### Memo: which of the crystals of space group P4/mmm meets the wanted Fermi velocity

Out of 14 crystals of space group P4/mmm, I want one whose Fermi velocity comes to 5.05 ×10⁵ m/s within 0.30 ×10⁵ m/s. The calculations use PW91 in SIESTA 5.4.2, and I do them for one candidate at a time.

For each candidate, the volume per atom is known from earlier calculations:

\begin{tabular}{lr}
\hline
candidate & volume per atom (Å³) \\
\hline
InAg & 21.398 \\
LuIn2Ge & 22.935 \\
CoRuSi2 & 11.880 \\
TiGa & 15.820 \\
Zn2CoAg & 13.796 \\
WClO2 & 17.840 \\
NiCu & 11.284 \\
Ta2PtW & 16.988 \\
InCu & 17.979 \\
TiAl2Cu & 14.799 \\
ZnPd & 14.309 \\
NiW & 13.443 \\
Al2NiRu & 12.934 \\
LiLaAg2 & 23.134 \\
\hline
\end{tabular}

Earlier results for crystals of space group P4/mmm show that those with a larger volume per atom mostly have a higher Fermi velocity. I used this to guide the choice. Starting with InCu, I obtain a Fermi velocity of 11.01 ×10⁵ m/s. Since the result is above the target, I picked a crystal with a smaller volume per atom: NiCu, at 11.284 Å³. It gives 2.83 ×10⁵ m/s. Linear estimate from the last two results: a volume per atom of about 13.101 Å³. Nearest remaining candidate: Al2NiRu, with 12.934 Å³. Result: 5.19 ×10⁵ m/s. This crystal meets the criterion, so I stopped after three runs.